The aim here is to find which of 8 crystals of space group P-6m2 has a Fermi velocity of 2.48 ×10⁵ m/s within 0.10 ×10⁵ m/s, calculating the Fermi velocity with PBE in CP2K for one candidate at a time. The geometries were taken from an earlier relaxation with r2SCAN. For every candidate, the table below gives the mean atomic mass, which was known beforehand.

\begin{tabular}{lr}
\hline
candidate & mean atomic mass (u) \\
\hline
TaNbC2 & 74.5 \\
InCuAg2 & 98.5 \\
TaNbGe2 & 104.8 \\
TaNbSi2 & 82.5 \\
InCuPd2 & 97.8 \\
TiMoN2 & 43.0 \\
HfMoN2 & 75.6 \\
ZrMoN2 & 53.8 \\
\hline
\end{tabular}

Since earlier results for crystals of space group P-6m2 mostly pair a higher mean atomic mass with a higher Fermi velocity, candidates were chosen with this in mind. For TaNbSi2, the first candidate, the calculated Fermi velocity is 3.97 ×10⁵ m/s. The value is too high, which points to a crystal with a lower mean atomic mass, and TaNbC2, whose mean atomic mass is 74.5 u, yields 5.91 ×10⁵ m/s. The result for TaNbC2 moved away from the target, against the rule of thumb, so the mean atomic mass is evidently not all that counts. The search goes on. To bring the value down, the search moves to a lower mean atomic mass and takes TiMoN2 (43.0 u), which gives 2.48 ×10⁵ m/s. This crystal meets the target within the tolerance and ends the search.